## The work function of films that contain silicon and a search for a target value

Using VASP with r2SCAN, the work function is calculated for one candidate at a time, to find which of 11 films that contain silicon has a value of 4.852 eV, within 0.040 eV.

From previous calculations, the mean nearest-neighbour distance is known for all of the candidates. These values are collected in the table.

```
candidate	crystal structure	film	mean nearest-neighbour distance (Å)
PdPtSi(100)	I-4m2	8.1 Å	2.4212
Si2GeC5(010)	Cm	7.5 Å	1.6767
NiPdSi2(010)	Pmn2_1	5.4 Å	2.3256
NbSi2(0001)	P6_222	4.4 Å	2.5704
NiIrSiGe(110)	Pmm2	9.1 Å	2.3745
ZrSiSe(100)	P4/nmm	9.0 Å	2.6503
Ta2NbSi6(001)	C222	6.6 Å	2.5997
WSiC2(11-20)	R3m	9.3 Å	1.8957
HfPtSi2(010)	Pmn2_1	17.1 Å	2.5246
LaOs2Si2(100)	I4/mmm	4.2 Å	2.5318
WMoSi3Ge(010)	Amm2	9.1 Å	2.5319
```

For films that contain silicon, previous calculations suggest that a larger mean nearest-neighbour distance usually goes together with a smaller value of the work function. The search made use of this trend.

1. Ta2NbSi6(001) is calculated first, with a result of 4.202 eV.
2. Since the result is below the target, a crystal with a smaller mean nearest-neighbour distance is chosen next. This is NiPdSi2(010), whose mean nearest-neighbour distance is 2.3256 Å, and it gives 5.006 eV.
3. A straight line through the two latest results points to a mean nearest-neighbour distance near 2.3781 Å. The remaining candidate closest to this is NiIrSiGe(110) (2.3745 Å). The calculation yields 4.861 eV.

This matches the target of 4.852 eV within the tolerance, so the search among the crystals ends here.